The task is to find, among 14 crystals that contain sulfur, one whose minimum direct gap equals 2.286 eV to within 0.080 eV. Candidates are calculated one after another with PBE+D3(BJ), using GPAW. The geometries were not optimised in these calculations but taken from an earlier relaxation with PBE. The table below gives the known mean atomic mass of every candidate.

```
candidate	structure	mean atomic mass (u)
NaS	P-62m	27.52
ZnCdSeS	P3m1	72.21
Cd2SeSO8	Amm2	38.65
Zn3HgS4	P3m1	65.62
MgZnCdS3	P3m1	49.71
BeS	zinc blende	20.54
ZnS	P3m1	48.72
Be2SeS	P-4m2	32.26
BaS	rock salt	84.70
CuSbS2	Pnma	62.36
Na2SO	P31m	23.51
K2Hg3Ge2S8	C2	72.11
In2SeS	Pmn2_1	85.17
Cd6TeSe2S3	P31m	88.02
```

Earlier results for crystals that contain sulfur show that those with a higher mean atomic mass mostly have a smaller minimum direct gap, and this guides the choice among the candidates. The first candidate is K2Hg3Ge2S8, whose minimum direct gap comes out as 2.057 eV. The last result lies below the target, which points to a crystal with a lower mean atomic mass. Zn3HgS4, at 65.62 u, produces 0.834 eV. Despite its mean atomic mass, Zn3HgS4 leaves the value further from the target than before. The guide is imperfect, and the search goes on from here. With the value below the target, Cd2SeSO8 is chosen for its lower mean atomic mass of 38.65 u. Its result is 2.289 eV. This crystal fulfils the requirement, and no further candidates need to be examined.